The task is to find the thickness of a film with (110) faces that brings the ionisation energy of InSb (zinc blende) to 4.36 eV, within 0.01 eV. Each run is a calculation with BLYP in VASP 6.6.1. A prior relaxation with PBE provided the crystal structures. The choice of setting is limited. A run can be made at 4.7, 7, 9.4 and 11.7 Å only.

At 4.7 Å, the starting point, the value is 4.54 eV. The value from the first run is too high. That run used the outermost setting, so nothing lies further in that direction. We therefore turn to 9.4 Å, and obtain 4.34 eV. The target lies between the results at 4.7 Å and 9.4 Å. The next run is therefore at 7 Å, between the two. It gives 4.36 eV. This lies within the tolerance of the target, so the search ends.